The aim is a crystal among 9 crystals of space group C2/m whose effective hole mass is 1.405 mₑ, within 0.060 mₑ. The effective hole mass is obtained with LDA in Quantum ESPRESSO for one candidate after another. Earlier calculations provide the band gap of all candidates. They are listed here.

```
candidate,band gap (eV)
BaMg2SbAs,0.8
TiO2,2.8
La2ScAlO6,4.0
Sr3Ca2O5,3.2
La2AlGaS6,0.6
Sc2AlIn3N6,2.2
ZrHf3O8,3.8
Sc3AlIn2N6,0.9
In2Cu3RhO6,0.9
```

For crystals of space group C2/m, earlier results link the band gap to the effective hole mass: where the band gap is larger, the effective hole mass is mostly larger. The choice of candidates follows this.

1. The search starts with La2AlGaS6, which gives 0.485 mₑ.
2. This is too low, so a crystal with a larger band gap is next: Sc2AlIn3N6, at 2.2 eV. It gives 0.482 mₑ.
3. Against expectation, Sc2AlIn3N6 gives a value further from the target. The band gap is not the whole story, and further candidates follow. With the value too low, the next candidate is Sr3Ca2O5, with a larger band gap (3.2 eV). It yields 0.808 mₑ.
4. The result falls short of the target. La2ScAlO6, whose band gap is larger at 4.0 eV, follows and gives 1.403 mₑ.

This is the crystal sought. The search took four runs.